We calculate the effective hole mass of 9 crystals of space group R3m one by one with PBE in VASP 6.6.1 until one lands within 0.020 mₑ of 0.658 mₑ. The following table gives the minimum direct gap of the candidates, taken from earlier calculations.

| candidate | minimum direct gap (eV) |
|---|---|
| Zn4Te3Se | 0.604 |
| MgZn3HgTe5 | 0.374 |
| Al2In3As3P2 | 0.345 |
| MgZn3HgS5 | 0.935 |
| VAu3Se3S | 0.715 |
| MgZn3HgSe5 | 0.308 |
| Al3InAs3P | 0.899 |
| NbCu3Se3S | 1.862 |
| Ga5As4P | 0.367 |

The choice draws on earlier results for crystals of space group R3m: where the minimum direct gap is larger, the effective hole mass is mostly larger as well. We start with VAu3Se3S, which gives 0.425 mₑ. To raise the value, we pick a crystal with a larger minimum direct gap, MgZn3HgS5 at 0.935 eV. It gives 0.478 mₑ. The linear estimate from the last two results points to a minimum direct gap near 1.682 eV. We take NbCu3Se3S (1.862 eV), the nearest of those left, and get 0.650 mₑ. This crystal satisfies the target of 0.658 mₑ within the tolerance, and the search closes after three runs.